### Tuning the work function of InSb (I-4m2) by thickness of a film with (100) faces

We searched for the thickness of a film with (100) faces that brought the work function of InSb (I-4m2) to 4.209 eV, to within 0.010 eV, using PBE calculations in Quantum ESPRESSO. Only a fixed set of settings was available for the simulations: 9, 11.9, 14.9 and 17.9 Å.

Starting at 11.9 Å, the calculation returned 4.353 eV.

Too high, and with only one point the direction was unknown. A second run at 17.9 Å gave 4.205 eV.

The value was within the tolerance of the target, which ended the search after two runs.